The aim is to find the biaxial strain in its plane at which the mean nearest-neighbour distance of MoSe2 (single layer) reaches 2.5734 Å, within 0.0010 Å. This is determined by calculations with revPBE in Quantum ESPRESSO 7.5. The runs are restricted to the settings 0, +1, +2 and +3 %.

An initial calculation at 0 % resulted in 2.5498 Å. As the result is too low and stretching a crystal usually moves its atoms apart, the search was moved accordingly. With +1 %, 2.5572 Å was obtained.

Joining the last two results by a straight line puts the target at roughly +3.2 %. At +3 %, the nearest available setting, the result was 2.5731 Å. This is within the tolerance of the target, and the search was ended after three runs.